Among 10 crystals with the antifluorite structure, the question is which has a Debye temperature of 362.64 K, within 7.00 K. To answer it, candidates are calculated in turn with PBEsol in GPAW 26.7.0. Previous calculations provide the mean nearest-neighbour distance of each candidate. They are listed in the table below.

```
candidate  mean nearest-neighbour distance (Å)
Mg2Pt                                     2.69
Rb2Se                                     3.44
Al2Pt                                     2.56
Rh2P                                      2.38
Ru2P                                      2.38
K2Se                                      3.29
Na2Se                                     2.93
Rh2Sb                                     2.59
Rh2As                                     2.46
Ca2Sn                                     3.24
```

Earlier data on crystals with the antifluorite structure show a tendency that helps here. Those with a larger mean nearest-neighbour distance mostly have a lower Debye temperature, and the next candidate is chosen accordingly. The search starts with Rb2Se, which gives 139.79 K. Since the result lies below the target, we turn to a crystal with a smaller mean nearest-neighbour distance. This is Rh2P, at 2.38 Å, and it gives 432.75 K. Joining the last two results by a straight line, the target falls at a mean nearest-neighbour distance of roughly 2.63 Å. Among those left, Rh2Sb with 2.59 Å is nearest, and its result is 299.48 K. A linear estimate through the last two results gives a mean nearest-neighbour distance of about 2.49 Å. Next is Rh2As, with 2.46 Å, the closest among the remaining candidates. The result is 369.45 K. That is within the tolerance of the target, and this crystal is the one we wanted.